# Tuning the mean nearest-neighbour distance of HfSe2 (Pca2_1) by share of Hf replaced by Ti

We looked for the share of Hf replaced by Ti at which HfSe2 (Pca2_1) has a mean nearest-neighbour distance of 2.6354 Å, to within 0.0070 Å, using SevenNet-l3i5+D3(BJ) in SevenNet. Calculations could be set up at 0, 25, 50, 75 and 100 % and at no other settings.

The first run, at 75 %, gave 2.5356 Å. Too low. With only one point the direction was unclear, so we ran a second calculation at 25 %, which gave 2.6049 Å. Drawing a straight line through the last two results put the target near 3 %. The closest setting we could use was 0 %. It gave 2.6324 Å. It lay within the tolerance, and the search stopped there.